In-plane stress of Zr3HfC4 (C2/m) versus biaxial strain in the (010) plane: search for a target value

The in-plane stress of Zr3HfC4 (C2/m) should reach -15.51 GPa, within 1.00 GPa. The biaxial strain in the (010) plane needed for this is found by SevenNet-l3i5 calculations in SevenNet 0.13.0. Calculations are available only at -3, -1.5, +1.5 and +3 %.

A first run at +1.5 % gives 6.73 GPa. The value so far is too high. Since more stretching needs more tensile stress, the next setting is -1.5 %, which gives -7.54 GPa. A straight line through the last two runs reaches the target at about -3.2 %. The nearest available setting, -3 %, gives -15.99 GPa. This satisfies the target within tolerance, and the search ends.